# Using the pressure to reach a target lattice parameter a for Ba2TiSnO6 (Fm-3m)

Here we want to know what pressure brings the lattice parameter a of Ba2TiSnO6 (Fm-3m) to 8.028 Å, within a tolerance of 0.007 Å. Each step is a calculation with rigid-ion Morse using LAMMPS 22 Jul 2025. You cannot pick any value you like here. Runs are possible at 0, 3, 6 and 9 GPa, and at no other settings.

As a first run, we take 9 GPa. This gives 7.988 Å.

So far the value is too low. Since pressure usually shortens the lattice parameters, the next setting should lie on the side this points to, so we try 6 GPa. It gives 8.029 Å. Here the result matches the target of 8.028 Å within the tolerance, and the search ends.